Exercise: at which strain along [0001] under uniaxial stress does the minimum direct gap of MgCd5S6 (P31m) reach 2.77 eV, within 0.01 eV? Calculations with GLLB-SC in GPAW answer this. Before these calculations, the crystal structures were relaxed with r2SCAN. We may compute the crystal at 0, +1, +2 and +3 % and at no other setting.

We begin at 0 % and obtain 2.93 eV.

Since the first run sat at the end of the range and came out too high, the search can move in one direction only. Step: +1 %, giving 2.88 eV.

A linear estimate gives about +3.2 %. The nearest setting that can be run is +3 %. It gives 2.77 eV.

The result meets the target 2.77 eV within the tolerance, so no further run is needed.